# Data for Fe14CoNi (Cmmm): mean nearest-neighbour distance against biaxial strain in the (001) plane

The biaxial strain in the (001) plane at which the mean nearest-neighbour distance of Fe14CoNi (Cmmm) comes to 2.459 Å, within 0.002 Å, is sought. Calculations were performed with MACE-MPA-0 in MACE 0.3.16. No settings other than -1.5, -1, -0.5 and 0 % were considered in the calculations.

The value obtained in the first run, at -0.5 %, is 2.472 Å.

The next run used -1 %, which gave 2.459 Å. This setting was chosen on the side indicated by physics, since stretching a crystal usually moves its atoms apart and the preceding value was too high. The target 2.459 Å is thereby reached within the tolerance, and no further runs were made.